The aim is the biaxial strain in the (100) plane giving ZrHf3Se8 (C2/m) a volume per atom of 24.67 Å³, within 0.08 Å³, found by PBE+D3(BJ) calculations in VASP. Results are available solely for -2, -1, 0, +1 and +2 %.

The search starts at 0 %, with 24.25 Å³. The value so far is too low. Since stretching a crystal usually gives it more volume, the next run uses +1 %, which gives 24.63 Å³. As this lies within the tolerance, no further runs are needed. The search took two runs.